Using rSCAN in VASP, we determine at which shear strain between [100] and [010] the band gap of ZrTi2Pb3O9 (Pm) comes to 2.47 eV, within 0.01 eV. All structures were first relaxed with r2SCAN. Only then were the listed properties calculated, with a different method. The runs were limited to 0, +1.5, +3 and +4.5 %, and any answer has to be chosen from among these settings.

At 0 %, the starting point, the result is 2.40 eV.

Run one used an extreme setting and fell short of the target. With only one direction left to try, +1.5 % came next and gave 2.44 eV.

From the last two runs, a linear estimate places the target at roughly +2.6 %. The next run is at +3 %, the closest available setting, and yields 2.47 eV.

This is close enough to 2.47 eV to stop, after three runs in total.